Mean nearest-neighbour distance of HfS2 (CdI2 type) as a function of biaxial strain in the (0001) plane

At which biaxial strain in the (0001) plane does the mean nearest-neighbour distance of HfS2 (CdI2 type) reach 2.4874 Å, within 0.0010 Å? This is determined by calculations with LDA in GPAW 26.7.0. No settings other than -3.6, -2.4, -1.2 and 0 % were considered in the calculations.

At -2.4 %, the first run yields 2.4953 Å.

The next run used -3.6 %, which gave 2.4872 Å. This setting was chosen on the side indicated by physics, since stretching a crystal usually moves its atoms apart and the preceding value was too high. The target 2.4874 Å is thereby reached within the tolerance, and no further runs were made.